# Determination of the biaxial strain in the (10-10) plane at which In2S3 (R-3c) attains a specified volume per atom

Calculations with PET-OMat-S+D3(BJ) in UPET 0.3.1 are used to establish the biaxial strain in the (10-10) plane that gives In2S3 (R-3c) a volume per atom of 22.42 Å³, to within 0.03 Å³. Calculations are available only at the settings -1, 0, +1 and +2 %.

At 0 %, a value of 22.18 Å³ is obtained. A value that is too low has been obtained up to this point. Given that stretching a crystal usually gives it more volume, the next run is made at +1 %. The result is 22.41 Å³. The target of 22.42 Å³ is thus reached within the tolerance, and the search ends here.